The aim is to find, among 13 crystals of three elements, one with a volume per atom of 15.027 Å³ within 0.600 Å³. Candidates are calculated one at a time with SevenNet-l3i5 in SevenNet.

The mean atomic mass is already known for each candidate and is listed below.

| candidate | structure | mean atomic mass (u) |
|---|---|---|
| In2PdSn | P3m1 | 114 |
| Zn2SeS | R3m | 60 |
| YGaN2 | I4_1/amd | 47 |
| MgGeAs2 | Pna2_1 | 62 |
| Tl3AsS3 | R3m | 112 |
| ScRh3C | Pm-3m | 73 |
| Ce2ZrO6 | P-3m1 | 52 |
| Co6Si5Ge | Pmm2 | 47 |
| Zr2CuOs | P4/mmm | 109 |
| GaAlP2 | P3m1 | 40 |
| MgZnCu | Imma | 51 |
| PbBrF | P4/nmm | 102 |
| CaPbCl4 | R-3m | 65 |

Previous calculations on crystals of three elements show a tendency for the volume per atom to be larger when the mean atomic mass is higher, and this informs the selection. The search begins with Tl3AsS3. Its volume per atom is calculated as 29.176 Å³. As the value is above the target, MgZnCu is tried next, having a lower mean atomic mass (51 u). It yields 15.418 Å³. The crystal therefore meets the requirement, and the search stops after two runs.